# Searching crystals of space group P4/mmm that contain oxygen for a given shear modulus

The search covers 12 crystals of space group P4/mmm that contain oxygen. Target: a shear modulus of 72.69 GPa, within 4.00 GPa. Each candidate is calculated in turn, with MACE-MPA-0 in MACE 0.3.16.

The formation energy of every candidate is known from earlier calculations. It is listed below.

```
candidate   formation energy (eV/atom)
MgZnSn2O4                      -1.2574
Sr3Nb2SnO9                     -2.7152
KLaRu2O6                       -1.8419
LiLaSn2O6                      -2.1886
RuPbSO2                        -0.5927
YPbPO                          -1.2880
Zr2CO                          -1.7720
SrNbAl2O6                      -2.6551
Na6IClO2                       -1.4609
RbLaSn2O6                      -2.2452
Ba2ZrRuO6                      -2.6201
Ba3ZrSn2O9                     -2.6798
```

For crystals of space group P4/mmm that contain oxygen, formation energy and shear modulus tend to move in opposite directions. Earlier results show a higher formation energy mostly paired with a lower shear modulus. This steers the choice. The opening candidate, RuPbSO2, yields 21.59 GPa. The result falls short of the target. So the search moves to a lower formation energy, picking Na6IClO2 (-1.4609 eV/atom). The result is 21.84 GPa. Too low. Ba2ZrRuO6, with a lower formation energy of -2.6201 eV/atom, comes next. It yields 77.71 GPa. That is too high. The next candidate has a higher formation energy: RbLaSn2O6, at -2.2452 eV/atom. It gives 83.69 GPa. The rule of thumb fails for RbLaSn2O6. The result moved away from the target. The formation energy is only a partial guide. Since the value is above the target, the search moves to a crystal with a higher formation energy, namely LiLaSn2O6 (-2.1886 eV/atom), which gives 72.31 GPa. This is the crystal sought. The search ends after five runs.